We look for the share of Se replaced by S that brings the lattice parameter a of SnSe2 (single layer) to 3.663 Å, allowing a deviation of 0.008 Å. Each run uses PBEsol in GPAW 26.7.0. Keep in mind that the crystal can be computed at 0, 16.7, 50, 83.3 and 100 % only.

At 50 %, the first calculation gives 3.718 Å. The value is above the target. With only one run, the direction is not yet known, so we try 0 % as well and obtain 3.798 Å. From a straight line through the two latest points, the target should be near 84 %. At 83.3 %, the nearest possible setting, we get 3.666 Å. This meets the target of 3.663 Å within the tolerance, and the search ends.